For BeNi (CsCl type), the maximum zone-centre phonon frequency without LO shift depends on biaxial strain in the (001) plane. Which value gives 491.9 cm⁻¹, within 0.9 cm⁻¹? PBEsol calculations in GPAW decide. Each run must use one of the listed settings. These are -1.6, -0.8, 0, +0.8 and +1.6 %.

Run one is at 0 %. It yields 501.1 cm⁻¹.
Too high, then. With one run, the direction is not yet clear. We try -1.6 % next and get 510.7 cm⁻¹.
A straight line through the last two runs reaches the target near +1.53 %. The closest available setting is +1.6 %. It gives 491.8 cm⁻¹.
This is within the tolerance. The search ends.